The task: find the pressure at which AlN (wurtzite) has a basal-plane lattice thermal conductivity at 300 K of 406.12 W/(m K), within 6.00 W/(m K). We calculate with PBEsol in GPAW. Runs are available at 0, 5, 10 and 20 GPa and at no other setting, so the answer must be one of these.

We start with 5 GPa and obtain 373.05 W/(m K).

That is too low, and one run does not show which way to go, so we try 20 GPa. It gives 445.42 W/(m K).

If we draw a straight line through the last two results, it hits the target near 11.9 GPa. At 10 GPa, the nearest setting, we obtain 408.22 W/(m K).

With this value inside the tolerance, the search is complete after three runs.